This entry records a search for the biaxial strain in the (001) plane at which ZrRu (CsCl type) attains a maximum zone-centre phonon frequency without LO shift of 170 cm⁻¹ to within 1 cm⁻¹, using PBE in SIESTA 5.4.2. Calculations for this entry are available only at -1.2, 0, +1.2 and +2.4 %.

The search begins at 0 %, where the result is 187 cm⁻¹. The value is too high so far, and with a single data point the direction is not yet known. The second run, at -1.2 %, comes out at 191 cm⁻¹. Moving in that direction took the value further from the target, so the next run is made at +1.2 %, in the opposite direction, and gives 178 cm⁻¹. Taking a straight line through the previous two runs, the target falls at about +2.7 %, and the closest setting that can be used, +2.4 %, produces 170 cm⁻¹. This meets the target of 170 cm⁻¹ within the tolerance, and the search is complete.

The following table gathers all of these runs in the order in which they were carried out.

```
strain (%)	max. phonon at Γ, no LO shift (cm⁻¹)
0	187
-1.2	191
1.2	178
2.4	170
```